Finding the pressure that gives Mg5ZnO6 (Cmmm) the wanted volume per atom

For Mg5ZnO6 (Cmmm), we want the pressure at which its volume per atom equals 9.072 Å³ within 0.030 Å³. Runs with PBEsol+D3(BJ) in SIESTA settle this. Only the settings 0, 4, 8 and 12 GPa were available for the calculations.

Our first run is at 0 GPa, and it comes out at 9.307 Å³. The value so far is too high. Since pressure lowers the volume per atom, the next setting should lie on the side that corrects this, so we try 8 GPa, which gives 8.888 Å³. A linear estimate from the last two runs puts the target near 4.5 GPa, so we run at 4 GPa, the closest setting available, and get 9.092 Å³. That is close enough to the target of 9.072 Å³, and the search stops after three runs.